We look for the thickness of a film with (11-20) faces at which NiCu (R-3m) has a mean nearest-neighbour distance of 2.3675 Å, within 0.0010 Å, and run PBEsol calculations in VASP to find it. A run is possible at 3.7, 4.9, 6.2 and 7.4 Å, and at no setting in between or beyond.

The search begins at 4.9 Å, which gives 2.3932 Å. The result exceeds the target. To learn which way to move, we add a run at 7.4 Å and get 2.3943 Å. Since the result moves away from the target, the next run goes to 3.7 Å, on the other side. It gives 2.3675 Å. That matches the target of 2.3675 Å within the tolerance, and the search ends after three runs.

The table below gives each run in the sequence in which it took place.

| thickness (Å) | mean nearest-neighbour distance (Å) |
|---|---|
| 4.9 | 2.3932 |
| 7.4 | 2.3943 |
| 3.7 | 2.3675 |